**Finding the share of Mg replaced by Li that gives MgAl (P2/m) a chosen lattice parameter c**

The question here is which share of Mg replaced by Li sets the lattice parameter c of MgAl (P2/m) to 7.5709 Å, within 0.0030 Å, and we answer it with PET-OMAD-S calculations in UPET. Calculations are possible at 0, 5.56, 8.33 and 16.67 % and at no intermediate or further settings.

We start at 16.67 % and obtain 7.5095 Å. A first result below the target at the outermost setting leaves only one direction open. The search therefore turns to 8.33 % and finds 7.5516 Å. A straight line through the last two runs reaches the target at about 4.5 %. The nearest available setting is 5.56 %, and it gives 7.5615 Å. The last step goes the right way but not far enough, so we continue to 0 % and obtain 7.5725 Å. This is close enough to the target of 7.5709 Å, which ends the search after four runs. Between the runs, the value of exactly 7.5709 Å corresponds to about 0.81 %.